The aim is to find the biaxial strain in the (001) plane at which GeSnO4 (P2/c) has a volume per atom of 10.801 Å³, to within 0.030 Å³. Calculations were performed with rigid-ion Morse using LAMMPS. The search is restricted to the computed settings, namely -2, -1, 0, +1 and +2 %.

Starting at 0 %, the value obtained is 10.523 Å³. As stretching a crystal usually gives it more volume, and the value obtained so far was too low, the search continued with +2 %. The result was 10.792 Å³. The result is close enough to 10.801 Å³, so no further runs are needed. The search took two runs.